In this exercise we ask at which biaxial strain in the (001) plane the volume per atom of NdS (rock salt) reaches 24.58 Å³, within 0.08 Å³. We answer it with PET-OMat-S calculations in UPET. For this exercise, a calculation can be done at -2, -1, 0, +1 and +2 %, but not in between or beyond these values.

At 0 %, the first calculation gives 23.79 Å³. So far the result is too low. Here it helps that stretching a crystal usually gives it more volume. Following that, we move to +1 %, which gives 24.20 Å³. The last two runs define a straight line that meets the target at around +1.9 %. At +2 %, the closest setting, we get 24.63 Å³. This meets the target of 24.58 Å³ within the tolerance, which took three runs in all.

All of the runs so far are collected in the following table, listed in the order they were made.

```
strain (%),volume per atom (Å³)
0,23.79
1,24.20
2,24.63
```